This search looks among 11 crystals of space group R3m for one whose maximum zone-centre phonon frequency without LO shift equals 324.0 cm⁻¹, within 20.0 cm⁻¹. Candidates are calculated one after the other with PET-MAD-S 1.6 in UPET. Previous calculations have determined the bulk modulus of each candidate. These values are collected in the table below.

```
candidate,bulk modulus (GPa)
Zn3Hg2SeS4,63
CaScGaN2,110
Zn4HgS5,70
MgGeSeS,62
Al3B2AsP4,94
ZrTaNb2N4,238
Ga3InSb2N2,72
GaB6Sb2As5,110
SiGe3Sn,61
BaHfBiAs,56
Si2Ge3Sn2C,73
```

Previous results for crystals of space group R3m point to a common trend, in which candidates with a higher bulk modulus mostly have a higher maximum zone-centre phonon frequency without LO shift. This trend is used to pick the next candidate.

The first candidate is BaHfBiAs, with a calculated maximum zone-centre phonon frequency without LO shift of 164.2 cm⁻¹. Since the value is too low, a candidate with a higher bulk modulus is chosen next. This is Al3B2AsP4, whose bulk modulus is 94 GPa, and its result is 706.9 cm⁻¹. From the last two points, a straight line predicts a bulk modulus of roughly 67 GPa. The nearest remaining crystal is Zn4HgS5, with 70 GPa. It yields 335.1 cm⁻¹. This value matches 324.0 cm⁻¹ within the tolerance, so this crystal is the one that was looked for.